The search covers 14 crystals of three elements. Target: a volume per atom of 12.4 Å³, within 0.9 Å³. Each candidate is calculated in turn, with CHGNet 0.3.0 in the chgnet package. The table below gives the known mean atomic mass of each candidate.

| candidate | mean atomic mass (u) |
|---|---|
| TiNiO3 (R-3) | 30.91 |
| Hf2S3O (P2_1) | 78.19 |
| CuMoF6 (R-3) | 34.19 |
| TaCo6W (P4/mmm) | 89.80 |
| Si5GeN8 (Cc) | 23.22 |
| LaRu2Si2 (I4/mmm) | 79.44 |
| SrPbTe2 (R-3m) | 137.50 |
| In6WO12 (R-3) | 56.04 |
| Y3AlN4 (Cmmm) | 43.72 |
| ZnFe3C (Pm-3m) | 48.99 |
| CdGeP2 (I-42d) | 61.75 |
| Ca3WO6 (R-3) | 40.01 |
| Sr2VO4 (I4/mmm) | 41.45 |
| LiInTe2 (I-42d) | 94.24 |

Among crystals of three elements, a higher mean atomic mass mostly goes with a larger volume per atom. Earlier results show this. The choice of candidate follows it.

1. SrPbTe2 is calculated first. It gives 36.8 Å³.
2. The result exceeds the target. So the search moves to a lower mean atomic mass, picking ZnFe3C (48.99 u). The result is 10.9 Å³.
3. A straight line through the last two results puts the target at a mean atomic mass of about 54.12 u. Of the remaining candidates, In6WO12 comes nearest, at 56.04 u. It gives 12.8 Å³.

This crystal fits the requirement. No further candidates are needed.